# Screening films that contain gallium by their minimum direct gap

The task is to find, among 10 films that contain gallium, one with a minimum direct gap of 0.524 eV (within 0.070 eV). Candidates are calculated one by one using r2SCAN in the unnamed plane-wave code.

Earlier calculations give the mean nearest-neighbour distance for each candidate:

| candidate | crystal structure | film | mean nearest-neighbour distance (Å) |
|---|---|---|---|
| Ga3Sb2P(010) | Imm2 | 18.7 Å | 2.461 |
| Li3Al2GaO6(010) | C2/m | 4.3 Å | 1.855 |
| AgGaS2(110) | I-42d | 10.0 Å | 2.307 |
| MgGaInO4(11-20) | R3m | 8.4 Å | 1.951 |
| GaIn3Te4(100) | I-42m | 12.4 Å | 2.875 |
| GaIn2P3(11-20) | P3m1 | 8.1 Å | 2.432 |
| GaInAs2(11-20) | R3m | 12.5 Å | 2.490 |
| GaInSbAs(11-20) | R3m | 6.5 Å | 2.573 |
| AlGaIn2P4(010) | Cm | 6.1 Å | 2.392 |
| AlGa3P2N2(010) | Cm | 8.8 Å | 2.005 |

For films that contain gallium, the mean nearest-neighbour distance and the minimum direct gap have mostly moved in opposite directions in earlier results. So we pick candidates with that in mind.

1. For Li3Al2GaO6(010), the first candidate, the calculation gives 3.075 eV.
2. The result is too high. We move to GaIn3Te4(100), whose mean nearest-neighbour distance is larger at 2.875 Å, and get 0.500 eV.

This is the crystal we were looking for, so the search stops here.